We screened 10 lead-doped crystals that contain arsenic for a substitution energy of 0.980 eV, within 0.050 eV, by calculating one candidate at a time with MACE-MPA-0 in MACE 0.3.16. Prior calculations supplied the change in volume per atom for the candidates, which is tabulated as follows.

```json
[
  {"candidate": "GaB5As3P3", "crystal structure": "P3m1", "defect": "Pb-doped, cell of 36 atoms", "change in volume (%)": 2.435},
  {"candidate": "AlGa3Sb2As2", "crystal structure": "P-4m2", "defect": "Pb-doped, cell of 32 atoms", "change in volume (%)": 1.873},
  {"candidate": "GaAs", "crystal structure": "zinc blende", "defect": "Pb-doped, cell of 32 atoms", "change in volume (%)": 2.334},
  {"candidate": "GaIn3As4", "crystal structure": "P-43m", "defect": "Pb-doped, cell of 32 atoms", "change in volume (%)": 2.464},
  {"candidate": "In3Sb2As", "crystal structure": "P3m1", "defect": "Pb-doped, cell of 24 atoms", "change in volume (%)": 1.199},
  {"candidate": "Al3GaAs2P2", "crystal structure": "Pm", "defect": "Pb-doped, cell of 32 atoms", "change in volume (%)": 2.062},
  {"candidate": "AlInAs2", "crystal structure": "P-4m2", "defect": "Pb-doped, +3% biaxial strain in the (001) plane, cell of 32 atoms", "change in volume (%)": 1.865},
  {"candidate": "Al3Ga3AsP5", "crystal structure": "Cm", "defect": "Pb-doped, cell of 24 atoms", "change in volume (%)": 2.876},
  {"candidate": "AlGaSbAs", "crystal structure": "Pmm2", "defect": "Pb-doped, cell of 32 atoms", "change in volume (%)": 2.141},
  {"candidate": "SrAl2InAs", "crystal structure": "P3m1", "defect": "Pb-doped, cell of 30 atoms", "change in volume (%)": 1.606}
]
```

Earlier results for lead-doped crystals that contain arsenic showed that those with a larger change in volume per atom mostly had a higher substitution energy. This trend guided the choice of candidates. First, 0.740 eV was obtained for Pb-doped In3Sb2As. The value lay below the target, and the search moved to a larger change in volume per atom. The candidate Pb-doped SrAl2InAs, with a change in volume per atom of 1.606 %, gave 0.957 eV. This value fell within the tolerance, so the crystal was accepted and the search was concluded.